### Searching crystals that contain platinum for a given volume per atom

Here the search is over 11 crystals that contain platinum for a volume per atom of 12.622 Å³, allowing 0.200 Å³. The calculations are done one at a time with MACE-MPA-0 in MACE 0.3.16. Each candidate's mean atomic mass is known beforehand and shown below.

```
candidate   structure  mean atomic mass (u)
Ti2Pt2SiGe      P-4m2                  97.8
Co2PtRuSi8     P4/mmm                  53.2
HfCoPtSi2       I-4m2                  97.7
Nb2PtSi2         Immm                  87.4
VPt4Ge          P-6m2                 150.6
La2Hg3Pt3        Amm2                 183.1
NbPt2          I4/mmm                 161.0
PtRu          WC type                 148.1
FeNi2Pt          C2/m                  92.1
Fe2NiCuPt4     P4/mmm                 126.8
Fe3CoNiPt3       P2/m                 108.8
```

For crystals that contain platinum, earlier results show that those with a higher mean atomic mass mostly have a larger volume per atom. That helps decide which candidate to try next.

Starting with PtRu, the calculated volume per atom is 14.633 Å³. This is too high. Going to a lower mean atomic mass leads to Fe2NiCuPt4, at 126.8 u, which gives 13.878 Å³. From a straight line through the two most recent results, the target should sit at a mean atomic mass of about 91.4 u. The best match left is FeNi2Pt at 92.1 u, giving 12.568 Å³. So this is the one, and the search ends after three runs.